The aim is to find the strain along [001] under uniaxial stress at which ThCr2B6 (Immm) has a volume per atom of 9.27 Å³ within 0.01 Å³, using PBEsol calculations in the unnamed plane-wave code. Runs are available only at -3, -2, -1 and 0 %.

A first calculation at −2 % yields 9.17 Å³. The current value is too low, and stretching a crystal usually gives it more volume. This points to −1 % as the next setting. It gives 9.22 Å³. From the last two runs, a straight line places the target at roughly 0.0 %, so the nearest available setting, 0 %, is run next and gives 9.28 Å³. The search is complete after three runs, since this value is within the tolerance.